Screening crystals that contain oxygen by band gap

There are 14 crystals that contain oxygen to choose from, and the one wanted has a band gap of 0.948 eV, to within 0.200 eV. Its band gap is found by calculations with HSE06@PBE in GPAW 26.7.0, done for one candidate after another. For the relaxation of the crystal structures, PBEsol was used, a different method from the one behind these values.

The following table gives the mean atomic mass of all candidates, which is known beforehand.

| candidate | mean atomic mass (u) |
|---|---|
| HfSiO4 (P4/nbm) | 45.1 |
| InAgO2 (P6_3/mmc) | 63.7 |
| YInO3 (P3m1) | 50.3 |
| Bi4PClO4 (C2/m) | 96.6 |
| Ba3Ta2SnO9 (P-3m1) | 69.1 |
| Ga4GeO8 (C2/m) | 36.9 |
| Ga2CdO4 (R3m) | 45.1 |
| HfSi2O6 (C222) | 36.7 |
| MgNb2O6 (P2_1/c) | 34.0 |
| Hf2SiSnO8 (Pm) | 52.6 |
| Al2In2S5O (C2) | 46.0 |
| Si2N2O (Cmc2_1) | 20.0 |
| WMoO6 (P4/n) | 47.0 |
| BaSrZrSnO6 (F-43m) | 53.1 |

For crystals that contain oxygen, previous calculations suggest that a higher mean atomic mass usually goes together with a smaller value of the band gap. The search made use of this trend. Starting with HfSiO4, the band gap comes out as 6.093 eV. The value is too high. The next choice is therefore Bi4PClO4, which has a higher mean atomic mass of 96.6 u, and its result is 0.873 eV. Since this lies within the tolerance, this crystal is the one being searched for.